We want the biaxial strain in the (11-20) plane at which NiBi (NiAs type) has a strain normal to the plane of -1.52 %, with a tolerance of 0.10 %. Each run is a MACE-MPA-0 calculation in MACE. Only the following settings can be used in a run: -1.6, -0.8, +0.8 and +1.6 %.

We start at -1.6 %. The result is 1.49 %. At this point the result is too high. It is known that a crystal that is stretched in a plane usually gets thinner across it. Applying this, the next setting is +0.8 %, and the run gives -0.74 %. A linear estimate from the last two runs puts the target near +1.64 %. We use the closest available setting, +1.6 %. It gives -1.48 %. This result is within the tolerance, and the search ends after three runs.